Exercise: find the biaxial strain in the (0001) plane for which the density of ZrTaNb4N6 (P3m1) equals 9.27 g/cm³ to within 0.02 g/cm³. We use PBEsol, as implemented in Quantum ESPRESSO. Only the settings -1.5, -0.75, 0, +0.75 and +1.5 % are available for the calculations.

We begin at 0 %. The result is 9.49 g/cm³. The value so far is too high. We know that stretching a crystal usually lowers its density. This tells us which side to search. The next setting is +1.5 %, and it gives 9.28 g/cm³. The tolerance is met. The search took two runs.